Of 9 crystals of two elements, I want the one whose band gap is 1.1 eV, within 0.2 eV. Calculations with RPBE+D3(BJ) in PySCF 2.15.1 are done for one candidate at a time. All structures had first been relaxed using PBE. The candidates and their known mean atomic masses are:

| candidate | mean atomic mass (u) |
|---|---|
| Si3N4 (P6_3/m) | 20.0 |
| InN (wurtzite) | 64.4 |
| AlSb (zinc blende) | 74.4 |
| ZnTe (zinc blende) | 96.5 |
| HgTe (zinc blende) | 164.1 |
| AlAs (zinc blende) | 51.0 |
| InP (zinc blende) | 72.9 |
| AlN (wurtzite) | 20.5 |
| GaN (wurtzite) | 41.9 |

The choice is guided by earlier results for crystals of two elements. In these, crystals with a higher mean atomic mass mostly have a smaller band gap.

1. The first candidate is HgTe, and its band gap comes out as 0.0 eV.
2. That is too low, so the next candidate should have a lower mean atomic mass: ZnTe, with 96.5 u. It gives 1.2 eV.

With this, the crystal that meets the target of 1.1 eV is found, and the search ends.